For Bi (P4/nmm), the pressure giving a volume per atom of 35.03 Å³, within 0.07 Å³, was sought. The runs used optB88-vdW in VASP. Runs were available for 0, 0.5, 1, 1.5 and 2 GPa, and only for these.

At 2 GPa, the starting point, the result was 33.64 Å³. 1.5 GPa was run next and gave 33.98 Å³. It lay on the side indicated by physics, since pressure lowers the volume per atom and the value so far had been too low. From the last two runs, a linear estimate placed the target near -0.04 GPa. Since 0 GPa was the closest available setting, it was used, giving 35.05 Å³. Since this met the target within the tolerance, the search was complete after three runs.